### Selecting one of the crystals that contain tellurium by its maximum zone-centre phonon frequency without LO shift

The question here is which of 11 crystals that contain tellurium has a maximum zone-centre phonon frequency without LO shift of 719 cm⁻¹, to within 7 cm⁻¹. I calculated the maximum zone-centre phonon frequency without LO shift of the candidates one after another with SevenNet-0+D3(BJ), using SevenNet.

The following table lists the mean atomic mass, already known for every candidate.

| candidate | mean atomic mass (u) |
|---|---|
| Zr2TeO3 (Pmm2) | 60 |
| Ga3InTe4 (P3m1) | 104 |
| W2Mo2TeSe7 (P3m1) | 103 |
| Cd4TeSeS2 (P3m1) | 90 |
| Bi2TeSe (P3m1) | 156 |
| Sb2Te2Se (R-3m) | 116 |
| Ga4TeSe3 (P3m1) | 80 |
| Sb4Te3S3 (C2/m) | 97 |
| Bi4Sb2Te5Se (P3m1) | 150 |
| BiSbTeSe2 (R-3m) | 123 |
| In2BiSbTe6 (R3m) | 133 |

For crystals that contain tellurium, previous results indicate that the maximum zone-centre phonon frequency without LO shift is mostly lower when the mean atomic mass is higher. This guided my selection.

My first calculation was for W2Mo2TeSe7, giving 341 cm⁻¹.

This is too low, so I turned to a crystal with a lower mean atomic mass: Zr2TeO3, whose mean atomic mass is 60 u. It gave 722 cm⁻¹.

This agrees with 719 cm⁻¹ within the tolerance, so no further candidates needed to be examined.